**Dependence of the band gap of Al4AsP3 (Cm) on strain along [010] under uniaxial stress**

The aim is to find the strain along [010] under uniaxial stress at which Al4AsP3 (Cm) has a band gap of 1.270 eV within 0.020 eV, using PBE calculations in VASP. Runs are available only at -3.6, -2.4, -1.2 and 0 %.

At 0 %, the starting point, the result is 1.488 eV. A run at one limit of the range gave a value that is too high. The search can only move inward from there. Next comes -1.2 %, with a result of 1.377 eV. The last two results, joined by a straight line, point to about -2.4 %. We run the nearest available setting, -2.4 %, and obtain 1.258 eV. The result matches the target of 1.270 eV within the tolerance, so the search stops after three runs.